The question is at which biaxial strain in the (010) plane the in-plane stress of Sc5Al2P7 (C2/m) comes to 2.2 GPa, within 0.5 GPa. It was answered by calculations with PBEsol using VASP 6.6.1. The settings available for the runs are limited to -2, -1, +1 and +2 %.

The first run, at -2 %, gave -5.6 GPa. The result up to this point was too low. This, together with the fact that more stretching needs more tensile stress, led to +1 % being calculated next, and 2.3 GPa was obtained. The target of 2.2 GPa was thus met within the tolerance, and no further runs were made.